Which of 12 crystals of space group P-42m has an effective hole mass of 0.262 mₑ, to within 0.060 mₑ? To find out, the effective hole mass is calculated for one candidate at a time with PBE in the unnamed plane-wave code. Previous calculations supply the band gap of all the candidates, gathered in the table below.

```
candidate      band gap (eV)
Al4SbAs2P               0.65
Na2CuAgI4               1.76
ScAlGa2N4               2.40
GeSnC6                  0.84
ScAlB2N4                2.16
NaCa2LaTi4O12           1.90
LiCuS                   0.64
LiAgO                   0.82
Si14GeSn                0.33
Y2ScAlN4                0.90
Sc2HgS4                 1.39
NaCuAg2I4               1.40
```

Previous results for crystals of space group P-42m suggest a useful rule: where the band gap is larger, the effective hole mass is mostly larger too. The search makes use of this.

We start with Sc2HgS4, which gives 1.531 mₑ. To bring the value down, the next choice has a smaller band gap: Si14GeSn, at 0.33 eV, giving 0.208 mₑ. This crystal is the one the search set out to find.